**Adjusting strain along [111] under uniaxial stress to reach a chosen volume per atom in Mg2CdAg (Heusler)**

The question is at which strain along [111] under uniaxial stress the volume per atom of Mg2CdAg (Heusler) comes to 18.960 Å³, within 0.020 Å³. The runs use PBEsol in GPAW. Only the settings -2, -1, 0, +1 and +2 % can be computed.

The search starts at −2 %. The result is 18.596 Å³. The value so far is too low. Since stretching a crystal usually gives it more volume, the next setting is 0 %. It gives 18.840 Å³. The last two runs define a straight line. It meets the target near +1.0 %. The closest setting is +1 %, which gives 18.959 Å³. The target 18.960 Å³ is met within the tolerance. The search ends here.